**Searching among films with (010) faces that contain carbon for a wanted ionisation energy**

The task is to find, among 8 films with (010) faces that contain carbon, one whose ionisation energy is 5.226 eV, within 0.040 eV. Candidates are calculated one after another with PBE in VASP 6.6.1. We start from the band gap of each candidate, known from earlier calculations:

| candidate | crystal structure | film | band gap (eV) |
|---|---|---|---|
| Si3Ge5C2(010) | Cm | 3.7 Å | 0.689 |
| AlAuC2N4(010) | C2/m | 6.3 Å | 3.433 |
| PbCO3(010) | Pnma | 10.5 Å | 3.437 |
| CaMgC4(010) | Cm | 7.4 Å | 2.758 |
| Si4GeC(010) | Cm | 3.6 Å | 0.848 |
| KYC4(010) | C2/m | 3.9 Å | 3.069 |
| SrCO3(010) | Pnma | 10.3 Å | 3.648 |
| Ag4GeCS6(010) | Cm | 5.9 Å | 0.843 |

Among films with (010) faces that contain carbon, a larger band gap has mostly gone with a higher ionisation energy in earlier results, and this guides which candidate we try. The calculation for SrCO3(010), our first candidate, gives an ionisation energy of 5.977 eV. The last value is too high. A smaller band gap points to Si4GeC(010), at 0.848 eV, which gives 5.093 eV. Because the result is too low, CaMgC4(010) is calculated next. Its band gap of 2.758 eV is larger, and it yields 5.950 eV. The search comes up empty this time. Every result so far, together with the rule we followed, points to a band gap between 0.848 eV and 2.758 eV for the wanted crystal. Yet no untried candidate has a value in that window. Si4GeC(010) came closest, with 5.093 eV.